For Li2O (antifluorite), we looked for the biaxial strain in the (001) plane at which the minimum direct gap was 5.16 eV, give or take 0.04 eV. We ran PBE in VASP at one setting after another. We restricted ourselves to 0, +1.2, +2.4 and +3.6 %, because no calculations could be carried out at any other setting.

We started at 0 % and got 5.24 eV. We had started at one end of the range, and the result there was already too high. Because no setting lay further out on that side, the search could only continue in the other direction. The next run used +2.4 % and returned 4.88 eV. The runs at 0 % and +2.4 % bracketed the target. We picked +1.2 % between them and got 5.06 eV. The results for 0 % and +1.2 % lay on either side of the target of 5.16 eV, but each was outside the tolerance. Because 0 % and +1.2 % were adjacent settings, the search stopped here. The nearest result came from 0 %, at 5.24 eV. Interpolating linearly, we found that the target would be met at about +0.5 %.